### Selecting a crystal with a target formation energy from crystals of space group Imm2

Which of 15 crystals of space group Imm2 reaches a formation energy of -0.187 eV/atom, within 0.040 eV/atom? To answer this, the formation energy is calculated with WC in SIESTA, one candidate after another.

As a starting point, the table below collects the volume per atom of each candidate, as obtained in earlier calculations.

```
candidate    volume per atom (Å³)
Hf2AlC                      15.32
Al3As2P                     22.44
GeSb2Te2Se2                 29.34
In5As3P2                    27.56
SiGe2SnO8                    9.94
Sc2GeTe2Se2                 25.80
Al3Ga2As4P                  22.75
Al3SbAsP                    24.35
AlIn2SbAs2                  28.84
In5Sb2As3                   31.01
In3SbAsP                    29.77
Cu2SnTe3                    28.80
Ga3SbAsP                    24.12
CoCu3                       11.12
Al5As3P2                    22.23
```

The choice of candidates is guided by earlier results for crystals of space group Imm2, in which the formation energy is mostly higher where the volume per atom is larger.

The search opens with Ga3SbAsP, for which the formation energy comes to -0.232 eV/atom. Since this is too low, a crystal with a larger volume per atom is taken next: Al3SbAsP, with a volume per atom of 24.35 Å³, which gives -0.360 eV/atom. The outcome for Al3SbAsP goes against the rule of thumb, since it lies further from the target, and so the volume per atom cannot be all that matters. The search carries on. With the value too low, the next choice is In5As3P2, which has a larger volume per atom of 27.56 Å³ and gives -0.207 eV/atom. This crystal is therefore the one that was sought, and the search ends here.